## Mean nearest-neighbour distance among crystals of three elements

We look for a crystal with a mean nearest-neighbour distance of 2.51 Å, allowing 0.01 Å. There are 9 candidates, all crystals of three elements. The calculations use PET-OMat-S in UPET, one candidate at a time.

The table below gives the known mean atomic mass of each candidate.

```
candidate         mean atomic mass (u)
AlSbAs2 (Pmn2_1)                 74.65
TiTaSi2 (Pmmm)                   71.25
Al3AsSe3 (R3m)                   56.11
AlNi2As (Pmc2_1)                 54.82
LiSb3O8 (P2_1/c)                 41.68
InAuTe2 (R3m)                   141.75
BaCa3O4 (C2/m)                   40.20
SiGe2Pb (P1)                     95.14
Si2Ge3Sn (Cc)                    65.46
```

For crystals of three elements, those with a higher mean atomic mass mostly have a larger mean nearest-neighbour distance. This guides the choice.

InAuTe2 is calculated first. Its mean nearest-neighbour distance is 2.79 Å. Too high. Next is SiGe2Pb, whose mean atomic mass is lower (95.14 u). The result is 2.51 Å. The result meets 2.51 Å. This is the crystal we sought, found after two runs.